For BeS (zinc blende), the biaxial strain in the (110) plane is to be found at which the density equals 2.48 g/cm³ within 0.01 g/cm³. Runs are made with SevenNet-0+D3(BJ) in SevenNet. Only the settings -1.5, -0.75, 0, +0.75 and +1.5 % can be used for runs.

A first calculation is made at 0 %, with the result 2.43 g/cm³. A value that is too low has been obtained up to this point. Given that stretching a crystal usually lowers its density, the next run is made at -0.75 %. The result is 2.46 g/cm³. From a straight line through the two latest points, the target is expected at about -1.25 %. A run at -1.5 %, the nearest possible setting, gives 2.48 g/cm³. With this result inside the tolerance, the search is complete after three runs.